Screening elemental crystals for a target c-axis phonon-limited resistivity at 300 K

Calculations with r2SCAN in the unnamed code, done for one candidate at a time, are used to find which of 8 elemental crystals has a c-axis phonon-limited resistivity at 300 K of 5.1 μΩ cm, within 0.7 μΩ cm.

From earlier calculations, the Drude plasma energy of every candidate is already known, as listed below.

\begin{tabular}{lrr}
\hline
candidate & structure & Drude plasma energy (eV) \\
\hline
Os & hcp & 8.616 \\
Ru & R-3m & 7.683 \\
Cu & R-3m & 8.896 \\
Zr & hcp & 4.043 \\
Au & I4/mmm & 9.143 \\
Ru & hcp & 8.988 \\
Au & hcp & 9.110 \\
Li & R-3m & 6.768 \\
\hline
\end{tabular}

In earlier results for elemental crystals, those with a higher Drude plasma energy were mostly the ones with a lower c-axis phonon-limited resistivity at 300 K. This is used to pick the next candidate.

1. For Cu, the first candidate, the result is 1.9 μΩ cm.
2. The next candidate, Ru (R-3m), has a lower Drude plasma energy (7.683 eV), as the last result was too low. It gives 20.5 μΩ cm.
3. Linear estimate from the last two results: a Drude plasma energy of about 8.687 eV. Nearest among those left is Os with 8.616 eV. Its result is 5.7 μΩ cm.

Since the result falls within the tolerance of the target, this crystal is the answer and the search ends.